Here's the question. At what pressure does the maximum zone-centre phonon frequency without LO shift of Pt3Sn (Cu3Au type) reach 180 cm⁻¹, within 1 cm⁻¹? We answer it with PBE calculations in CP2K 2026.2. We can't pick any setting we like. We can run at 0, 2.5, 5 and 7.5 GPa, and only there.

First run: 0 GPa. Result: 164 cm⁻¹.

Too low at the extreme setting. So we can drop that end and look only the other way. 5 GPa is next. The result is 175 cm⁻¹.

Put a straight line through those two points. The target sits at roughly 7.3 GPa. We run 7.5 GPa, the nearest setting, and get 180 cm⁻¹.

That is close enough to 180 cm⁻¹. The search is done after three runs.